At which pressure does the lattice parameter c of Ge2SnSe3 (C2/m) come to 7.086 Å, within a tolerance of 0.010 Å? To answer this, a series of PBE calculations was run in CP2K 2026.2. Calculations are available only at 0, 1.5, 3 and 6 GPa, so the answer can be given only in terms of these settings.

At 0 GPa, the initial run produces 7.152 Å.

It is established that pressure usually shortens the lattice parameters. As the value found up to this point is too high, the search continued at 3 GPa, where the calculation gave 7.027 Å.

A linear estimate from the two latest runs gives about 1.6 GPa for the target, and the nearest available setting, 1.5 GPa, produces 7.084 Å.

With this value inside the tolerance, the search is complete, having taken three runs in total.